Calculations with PBE in VASP 6.6.1, made one candidate at a time, are used to find which of 12 crystals that contain platinum reaches a refractive index of 4.01, within 0.10.

The table that follows sets out the band gap for each candidate, taken from earlier calculations.

| candidate | structure | band gap (eV) |
|---|---|---|
| K2PtCl4 | P4/mmm | 1.81 |
| K2PtF6 | P-3m1 | 2.49 |
| Rb4PdPtC4 | C2/m | 1.31 |
| ZrPtGe | half-Heusler | 1.19 |
| Cs2PtCl6 | Fm-3m | 2.03 |
| Rb2PtCl6 | Fm-3m | 1.90 |
| ZnPtF6 | R-3 | 1.94 |
| HfPtSi | half-Heusler | 1.28 |
| ZrPtSi | half-Heusler | 1.34 |
| CaPtF6 | R-3 | 2.51 |
| TiPtSn | half-Heusler | 0.78 |
| TiPtSi | half-Heusler | 0.88 |

For crystals that contain platinum, past results indicate that the band gap and the refractive index tend to move in opposite directions. A larger band gap therefore points to a lower refractive index, which informs the next choice.

The search opens with Rb4PdPtC4, and the result is 2.39. That is too low, so the next candidate should have a smaller band gap: TiPtSn, with 0.78 eV. It gives 4.55. Joining the last two results with a straight line gives a band gap of about 0.91 eV for the target, and among the remaining crystals TiPtSi (0.88 eV) lies nearest. Its result is 4.27. Since the value is above the target, a crystal with a larger band gap comes next. ZrPtGe, whose band gap is 1.19 eV, yields 4.22. The last result is too high. Going to a larger band gap means HfPtSi, with 1.28 eV, and its result is 3.95. This crystal is the one the search set out to find.